**The pressure needed for a given volume per atom of LaSb (rock salt)**

The aim is a volume per atom of 33.45 Å³ for LaSb (rock salt), within 0.06 Å³, by changing the pressure. Each setting was calculated with AM05, using SIESTA. Keep in mind that we can only run the calculations at 0, 0.5, 1 and 2 GPa, so the answer has to be one of those settings.

Starting at 1 GPa, the value is 33.26 Å³.
The current result is too low, and pressure lowers the volume per atom. Putting those two together, the next setting to try was 0 GPa. It gave 33.82 Å³.
The last two points, joined by a straight line, hit the target at about 0.66 GPa. The nearest setting to that is 0.5 GPa, which comes out at 33.55 Å³.
Neither 0.5 GPa nor 1 GPa gives a value within the tolerance, although the target of 33.45 Å³ lies between their results and they are adjacent settings. The closest is 0.5 GPa, with 33.55 Å³. A linear estimate places the target at about 0.67 GPa.